### Search for the share of Se replaced by Te that gives CaSe (rock salt) the wanted band gap

The aim is to find the share of Se replaced by Te at which CaSe (rock salt) has a band gap of 2.278 eV (within 0.030 eV), using r2SCAN calculations carried out with GPAW. All crystal structures were relaxed beforehand with PBEsol. Runs are restricted to 0, 25, 50, 75 and 100 %.

A value of 1.977 eV is obtained in the first run, at 75 %. One value that is too low does not indicate how the setting should change, so 25 % is tried next and gives 2.268 eV. Since this is within the tolerance, no further runs are needed, and the search is complete after two runs.